This search looks for the thickness of a film with (100) faces that brings the mean nearest-neighbour distance of Zr3Hf2N5 (C2/m) to 2.1868 Å, to within 0.0060 Å, using PBEsol calculations in the unnamed plane-wave code. Only the settings 4.6, 9.3, 13.9 and 18.5 Å are supported for runs.

The search starts at 9.3 Å, where the result is 2.1342 Å.

The value is below the target, and the direction is not yet known. A second run is made at 18.5 Å, giving 2.1870 Å.

This is within the tolerance of the target, and the search ends after two runs.